We look among 9 crystals that contain aluminium for one whose phonon-limited resistivity at 300 K is 10.3 μΩ cm, to within 1.0 μΩ cm. Each candidate is calculated separately with PBEsol in the unnamed plane-wave code.

Earlier calculations give the Drude plasma energy for each candidate, as follows.

| candidate | structure | Drude plasma energy (eV) |
|---|---|---|
| Al3NiIrRu | P4mm | 4.59 |
| NbAl2Ru3 | P4/mmm | 4.89 |
| TiTaAl2 | I4/mmm | 4.98 |
| TaAl3Ru2 | P4mm | 2.87 |
| Ta2AlC | R3m | 5.03 |
| Ti2AlMo | Heusler | 3.56 |
| Al3Ni2Rh | P-3m1 | 6.23 |
| TaAlCoRh | P4mm | 5.31 |
| BaAl4 | I4/mmm | 3.87 |

Earlier results on crystals that contain aluminium link the two properties. Where the Drude plasma energy is higher, the phonon-limited resistivity at 300 K is mostly lower, and this guides which candidate to try.

The first run, for Ta2AlC, gives 13.1 μΩ cm. Too high, so we go to a higher Drude plasma energy: TaAlCoRh (5.31 eV), which gives 18.3 μΩ cm. The result for TaAlCoRh moved away from the target, against the rule of thumb. So the Drude plasma energy is not all that counts. The search goes on. Since that is too high, we pick a crystal with a higher Drude plasma energy, namely Al3Ni2Rh at 6.23 eV. It gives 10.5 μΩ cm. That settles it. This crystal is the one looked for.